**Identifying a crystal with a prescribed density among crystals that contain carbon**

The question considered here is which of 9 crystals that contain carbon reaches a density of 4.900 g/cm³ to within 0.300 g/cm³. Calculations in VASP with LDA address it, candidate by candidate. For all candidates, the mean atomic mass is known in advance and is given below.

\begin{tabular}{lrr}
\hline
candidate & structure & mean atomic mass (u) \\
\hline
LiC & Immm & 9.5 \\
HfC & NiAs type & 95.3 \\
PbC2 & I4/mmm & 77.1 \\
CaC2 & I4/mmm & 21.4 \\
SnC2 & I4/mmm & 47.6 \\
C3N4 & R3m & 13.2 \\
Mo2C & rutile & 68.0 \\
Sc2C & P-3m1 & 34.0 \\
Al2Mo3C & P4\_132 & 59.0 \\
\hline
\end{tabular}

For crystals that contain carbon, previous results suggest that the mean atomic mass and the density tend to rise together: those with a higher mean atomic mass mostly have a higher density. This serves as a guide in the present search.

Starting with CaC2, the calculated density is 2.394 g/cm³.

This value is too low, so a crystal with a higher mean atomic mass is considered next: SnC2, whose mean atomic mass is 47.6 u. It gives 4.717 g/cm³.

As this value is within the tolerance of the target, the search is concluded, and this crystal is the one sought.